# Selecting, from crystals that contain strontium, a crystal of given formation energy

Calculations with PBE in GPAW 26.7.0 are used to find, among 11 crystals that contain strontium, a crystal with a formation energy of -0.516 eV/atom, within 0.070 eV/atom. The candidates are treated one at a time. The mean nearest-neighbour distance of each candidate is known from earlier calculations and is listed in the following table.

| candidate | structure | mean nearest-neighbour distance (Å) |
|---|---|---|
| Sr2NF | R-3m | 2.636 |
| Ba3Sr3Sn2S2 | P-4m2 | 3.136 |
| Sr3ZrTi2O9 | P4/mmm | 2.144 |
| SrBiBrO2 | Cmcm | 2.520 |
| Sr3In | Fm-3m | 3.750 |
| SrAu2 | P6/mmm | 2.991 |
| SrLi4 | P6_3/mmc | 3.052 |
| SrHfNi2Sb2 | R3m | 2.632 |
| Sr2CuCBr | P4/mmm | 2.548 |
| Sr2CdP2 | Ibam | 2.842 |
| SrHgBi | P6_3/mmc | 3.275 |

For crystals that contain strontium, previous results suggest that the mean nearest-neighbour distance and the formation energy tend to rise together: those with a larger mean nearest-neighbour distance mostly have a higher formation energy. This serves as a guide in the present search.

Starting with Sr3In, the calculated formation energy is -0.140 eV/atom.

This value is too high, so a crystal with a smaller mean nearest-neighbour distance is considered next: SrHgBi, whose mean nearest-neighbour distance is 3.275 Å. It gives -0.533 eV/atom.

The deviation from the target lies within the tolerance. This crystal is accordingly the one sought, found after two runs.